Screening crystals that contain antimony by minimum direct gap

The task: find one of 14 crystals that contain antimony whose minimum direct gap is 0.75 eV, within 0.04 eV. We calculate candidates one by one with revTPSS in VASP 6.6.1. Before these calculations we relax all structures with PBE.

For all candidates the mean atomic mass is known in advance. Here it is:

| candidate | structure | mean atomic mass (u) |
|---|---|---|
| Al4Sb3P | Amm2 | 63.02 |
| TaSbO5 | I4mm | 54.67 |
| Al4SbAs2P | R3m | 51.31 |
| B4Sb3P | P-43m | 54.94 |
| AlGa2Sb2As | Imm2 | 80.81 |
| Tl2BiSbTe4 | C2/m | 156.24 |
| Al4Sb3P | P-43m | 63.02 |
| LuSbN2F2 | P-4m2 | 60.46 |
| AlGaSbAs | R3m | 73.35 |
| AlGaSbAs | Pm | 73.35 |
| Al3SbP2 | Cc | 44.11 |
| B4Sb3P | Amm2 | 54.94 |
| Al2SbAs | P-4m2 | 62.66 |
| Al7Sb3As4 | R3m | 60.99 |

Earlier results for crystals that contain antimony show that those with a higher mean atomic mass mostly have a smaller minimum direct gap. We use this to guide the choice.

First we calculate AlGaSbAs (R3m). We get 0.46 eV.

Too low. LuSbN2F2 has a lower mean atomic mass, 60.46 u. Its result is 0.54 eV.

The value falls short. We choose Al4SbAs2P, whose mean atomic mass of 51.31 u is lower. The calculation yields 0.81 eV.

We draw a straight line through the last two points. It predicts the target near a mean atomic mass of 53.34 u. The closest remaining candidate is TaSbO5 (54.67 u). Its result is 2.05 eV.

TaSbO5 breaks the rule of thumb. Its result moves away from the target. The mean atomic mass alone does not decide. We continue. We need a lower value, so we move to a higher mean atomic mass. B4Sb3P (P-43m) has 54.94 u and gives 0.79 eV.

This crystal meets the target. No further calculation is needed.